### Selecting from crystals of space group P-3m1 by band gap

A band gap of 0.605 eV, within 0.100 eV, is sought among 10 crystals of space group P-3m1, calculating the candidates one by one with WC in Quantum ESPRESSO. The crystal structures had been relaxed beforehand with r2SCAN.

The candidates and their known mean atomic mass are these:

| candidate | mean atomic mass (u) |
|---|---|
| ZrNbN2 | 53.0 |
| Sr3HfTi2O9 | 45.4 |
| Ba3HfTi2O9 | 55.3 |
| SrCd2P2 | 74.9 |
| KAlMo2O8 | 32.2 |
| Pb3Te2Se | 159.3 |
| AlGaAg2O4 | 47.1 |
| In3Pd2 | 111.5 |
| HfTi2Pb3O9 | 69.3 |
| La2YAl3O9 | 39.4 |

For crystals of space group P-3m1, earlier results show that a higher mean atomic mass mostly goes with a smaller band gap, and this guides the choice.

1. The first candidate is HfTi2Pb3O9, with a band gap of 2.083 eV.
2. Too high. Moving to a higher mean atomic mass, the next candidate is In3Pd2 (111.5 u), which gives 0.000 eV.
3. This result is too low, so a crystal with a lower mean atomic mass is taken next: SrCd2P2, with a mean atomic mass of 74.9 u. It gives 0.601 eV.

This crystal matches the target, and the search ends here.